Searching crystals of three elements for a target effective electron mass

Which of 14 crystals of three elements has an effective electron mass of 0.29 mₑ, within 0.02 mₑ? Each candidate is calculated in turn. The calculations use PBE+D4 in VASP 6.6.1.

Earlier calculations supply the minimum direct gap. The table gives it for every candidate.

| candidate | minimum direct gap (eV) |
|---|---|
| GaInSe3 (R3m) | 0.4 |
| NaAlTe2 (I4/mcm) | 1.2 |
| KCdF3 (cubic perovskite) | 4.6 |
| Cu6Br3N (Fm-3m) | 0.6 |
| CaCdBr4 (P2/m) | 3.0 |
| Zn2BrCl3 (P3m1) | 3.2 |
| Ca2BrCl3 (P3m1) | 5.3 |
| CsLi2Sb (Heusler) | 1.2 |
| AlInAs2 (P-4m2) | 0.7 |
| LaAlO3 (cubic perovskite) | 3.6 |
| CsCdF3 (cubic perovskite) | 4.2 |
| Al5AuS8 (F-43m) | 1.3 |
| Cd2BrCl3 (P3m1) | 2.9 |
| AlIn2N3 (Cmc2_1) | 0.7 |

The candidates are crystals of three elements. For such crystals of three elements, earlier results link a larger minimum direct gap with a larger effective electron mass in most cases. The choice relies on this link.

1. CsLi2Sb is calculated first. Its effective electron mass is 0.38 mₑ.
2. That is too high. The next candidate has a smaller minimum direct gap. It is Cu6Br3N, with a minimum direct gap of 0.6 eV. It gives 0.29 mₑ.

The match is found. The search ends here, after two runs.